# Volume per atom as a selection criterion for crystals that contain titanium

Among 10 crystals that contain titanium we look for a crystal whose volume per atom is 21.0 Å³ to within 0.5 Å³. Each candidate is calculated separately with PBE, using VASP 6.6.1. Known mean atomic masses of the candidates:

| candidate | structure | mean atomic mass (u) |
|---|---|---|
| TiB | rock salt | 29.3 |
| MgTi2N3 | P4/mmm | 27.0 |
| Ti3C | Immm | 38.9 |
| TiAl2N3 | P3m1 | 24.0 |
| TiGe | R-3m | 60.2 |
| Ti3Ta5 | Amm2 | 131.0 |
| TiW3C4 | Pm-3m | 80.9 |
| Na3Ti2O | P4/mmm | 30.1 |
| NaTiPt3 | cubic perovskite | 131.2 |
| Ti2C5 | P6/mmm | 22.3 |

Earlier results for crystals that contain titanium show that those with a higher mean atomic mass mostly have a larger volume per atom. This guides the choice of candidates.

The search begins with MgTi2N3, and the result is 9.5 Å³.

The last value is too low. Choosing a higher mean atomic mass leads to NaTiPt3, with a mean atomic mass of 131.2 u, which gives 21.7 Å³.

A linear estimate places the target near a mean atomic mass of 125.2 u. The next candidate is Ti3Ta5 (131.0 u), the closest of those remaining, with a result of 17.9 Å³.

The search ends here without a result. According to the results so far and the rule that guided the search, the mean atomic mass of the wanted crystal should lie in the interval from 131.0 u to 131.2 u. No untried candidate has a mean atomic mass in that interval. The closest value, 21.7 Å³, belongs to NaTiPt3.